# Control of the uniaxial stress of AlGa3O6 (Cm) by the strain along [001] under uniaxial stress

For AlGa3O6 (Cm), we search for the strain along [001] under uniaxial stress that gives a uniaxial stress of -4.42 GPa, within 0.40 GPa, using SevenNet-0+D3(BJ) as implemented in SevenNet. We compute this quantity only at -2, -1, +1 and +2 %.

We start at +1 % and obtain 2.05 GPa. The value so far is too high. Since more stretching needs more tensile stress, the next run uses -2 %, which gives -4.15 GPa. The run at -2 % gives -4.15 GPa and meets the target of -4.42 GPa, after two runs in total.